### TaW3Mo2 (Amm2): setting the mean nearest-neighbour distance by shear strain between [100] and [001]

The task: find the shear strain between [100] and [001] at which the mean nearest-neighbour distance of TaW3Mo2 (Amm2) comes to 2.69 Å, within 0.01 Å. The runs use PBEsol in GPAW 26.7.0. The choice of settings is fixed. Calculations can be done at 0, +2.25, +4.5 and +6.75 %, and at no other values.

First try: +6.75 %. This gives 2.63 Å.

At the end of the range, the first run gave a value that is too low. That leaves settings on one side only. Next is +2.25 %, which gives 2.69 Å. Close enough. The target of 2.69 Å is reached, and the search ends after two runs.